We want the biaxial strain in the (001) plane at which BaSr2Ti3O9 (P4/mmm) has a mean nearest-neighbour distance of 2.1278 Å. A deviation of up to 0.0009 Å is acceptable. The calculations use rigid-ion Morse in LAMMPS. The calculations are limited to the settings -1.6, -0.8, 0, +0.8 and +1.6 %.

A first calculation at 0 % yields 2.1298 Å. The value so far is too high. We know that stretching a crystal usually moves its atoms apart. This tells us which side to search. The next setting is -1.6 %, and it gives 2.1171 Å. The results at -1.6 % and 0 % bracket the target. The next run is at -0.8 %, between the two. This gives 2.1274 Å. That is close enough to 2.1278 Å. No further run is needed.